The aim was to find the biaxial strain in the (001) plane at which the Fermi velocity of ZrTaC2 (P4/mmm) reached 7.457 ×10⁵ m/s, within 0.007 ×10⁵ m/s. This was answered with LDA calculations in SIESTA 5.4.2. Before these calculations, the structures had been relaxed with PBE. No runs were possible between or beyond the listed settings, which were -1.6, -0.8, 0, +0.8 and +1.6 %.

The run at 0 % came first and gave 7.429 ×10⁵ m/s. Too low so far. One run alone could not show the direction, and a second was made at -1.6 %, with 7.495 ×10⁵ m/s. The last two runs, joined by a straight line, met the target near -0.68 %. The next run used -0.8 %, as near as was available, and gave 7.457 ×10⁵ m/s. With this the target was reached within the tolerance. The search took three runs in total.